## Screening crystals that contain gallium for a given maximum zone-centre phonon frequency without LO shift

Question: which of 9 crystals that contain gallium reaches a maximum zone-centre phonon frequency without LO shift of 328 cm⁻¹, within 20 cm⁻¹? I compute candidates one by one using PET-MAD-S 1.6 in UPET. Earlier calculations supply the following bulk moduli for the candidates.

```json
[
  {"candidate": "Ga2CuSbS2", "structure": "I-4m2", "bulk modulus (GPa)": 65.0},
  {"candidate": "Nb3Ga3N8", "structure": "Pm", "bulk modulus (GPa)": 119.3},
  {"candidate": "Ga2InAsP2", "structure": "P3m1", "bulk modulus (GPa)": 68.0},
  {"candidate": "Ta3V3GaGe", "structure": "R3", "bulk modulus (GPa)": 164.3},
  {"candidate": "AlGa3In2N6", "structure": "P3m1", "bulk modulus (GPa)": 173.4},
  {"candidate": "LiGaS2", "structure": "P3m1", "bulk modulus (GPa)": 42.5},
  {"candidate": "GaW4Te8", "structure": "F-43m", "bulk modulus (GPa)": 76.3},
  {"candidate": "GaInBi2", "structure": "P3m1", "bulk modulus (GPa)": 37.2},
  {"candidate": "Ga3InSb4", "structure": "P3m1", "bulk modulus (GPa)": 46.2}
]
```

I rely on a trend from earlier results for crystals that contain gallium: those whose bulk modulus is higher mostly have a maximum zone-centre phonon frequency without LO shift that is higher.

1. My first run is for Ga2InAsP2. The maximum zone-centre phonon frequency without LO shift is 356 cm⁻¹.
2. That is too high, so I turn to a crystal with a lower bulk modulus: Ga2CuSbS2, at 65.0 GPa. It gives 316 cm⁻¹.

It matches the target of 328 cm⁻¹, and I stop after two runs.